Search over number of layers for a set electron affinity of ZrSe2 (CdI2 type)

The question is which number of layers brings the electron affinity of ZrSe2 (CdI2 type) to 5.17 eV, within 0.01 eV. Calculations with PBE+rVV10L in VASP answer it. The available settings are 1, 2, 3 and 4 layers. No others can be run.

The first run, at 3 layers, gives 5.27 eV. Too high. A probe at 1 layer is needed to find the direction. It yields 5.17 eV. This is within the tolerance. The search ends.